We have 14 crystals with the rock-salt structure and want one whose maximum zone-centre phonon frequency without LO shift is 252 cm⁻¹, plus or minus 10 cm⁻¹. One candidate at a time, we calculate it with PBE+D3(BJ) in Quantum ESPRESSO.

Each candidate's mean nearest-neighbour distance is already known from earlier calculations, and the table shows them.

```
candidate  mean nearest-neighbour distance (Å)
CaSe                                    2.9344
NaH                                     2.3620
LaS                                     2.9093
NaCl                                    2.7927
CsCl                                    3.4823
CsF                                     3.0217
CsI                                     3.8497
AgI                                     3.0154
NaF                                     2.3226
KCl                                     3.1219
CsBr                                    3.6324
LaAs                                    3.0629
MgS                                     2.5761
MgO                                     2.1050
```

Earlier results for crystals with the rock-salt structure show that those with a larger mean nearest-neighbour distance mostly have a lower maximum zone-centre phonon frequency without LO shift. That gives us a way to choose the next candidate.

1. First we calculate CsI. The result is 63 cm⁻¹.
2. The value is below the target, so we move to LaAs, with its smaller mean nearest-neighbour distance of 3.0629 Å. It gives 131 cm⁻¹.
3. The result is below the target, so we pick a crystal with a smaller mean nearest-neighbour distance, namely MgS at 2.5761 Å, and get 255 cm⁻¹.

This is close enough to the target of 252 cm⁻¹, so the search can stop with this crystal.